## Exercise: setting the band gap of ZnS (P6_3mc) by changing the biaxial strain in the (0001) plane

The goal is to find the biaxial strain in the (0001) plane that brings the band gap of ZnS (P6_3mc) to 1.98 eV, with a tolerance of 0.01 eV. Each run is an LDA calculation in CP2K. The available runs cover -0.75, 0, +0.75 and +1.5 %, and no other settings.

Starting at 0 %, we obtain 2.09 eV. The value lies above the target, and one run alone does not show the direction. So we also calculate at +0.75 % and get 2.06 eV. The direction was right, the step too small. At +1.5 %, further along, the result is 1.98 eV. This lies within the tolerance of the target, so no further runs are needed.